**The strain along [0001] under uniaxial stress at which InBP2 (P3m1) attains a chosen mean nearest-neighbour distance**

We next determine the strain along [0001] under uniaxial stress that gives InBP2 (P3m1) a mean nearest-neighbour distance of 2.147 Å, within 0.001 Å, through a series of r2SCAN calculations in GPAW. Runs are available at 0, +1, +2 and +3 % and at no other settings.

Our first calculation was done at +1 %. It yields 2.141 Å. The value so far is too low. Since stretching a crystal usually moves its atoms apart, the next run moved to +2 %, which gave 2.147 Å. That result lies within the tolerance, and no further runs were needed. The search took two runs in total.